Finding the pressure at which YSc2InN4 (P4mm) reaches a set mean nearest-neighbour distance

The task is to find the pressure at which YSc2InN4 (P4mm) has a mean nearest-neighbour distance of 2.2365 Å, to within 0.0010 Å. I use PBE in CP2K 2026.2 for the runs. In this workflow I am limited to the settings 0, 2.5, 5 and 7.5 GPa.

I start at 0 GPa, which gives 2.2429 Å. So far the result has been too high. Pressure usually brings the atoms closer together, which is why I chose 2.5 GPa for the next run. The result was 2.2360 Å. That is within the tolerance, so the search stops here. If I interpolate between the runs, exactly 2.2365 Å corresponds to roughly 2.32 GPa.